For AlAgSe2 (I-42d), the pressure is to be found at which the band gap comes to 2.65 eV, with a tolerance of 0.01 eV. The runs are done with GLLB-SC in GPAW. All structures had been relaxed beforehand, with r2SCAN. Only the settings 0, 0.5, 1, 1.5 and 2 GPa can be used for the runs.

A starting run at 0 GPa yields 2.57 eV. Too low a value was returned by the first run, made at an extreme setting. This left settings on a single side, of which 1 GPa was taken next. It gave 2.62 eV.

The last two runs are joined by a straight line, which meets the target at about 1.60 GPa. The nearest setting, 1.5 GPa, gives 2.65 eV. With this, the target of 2.65 eV is met within the tolerance, and the search is ended.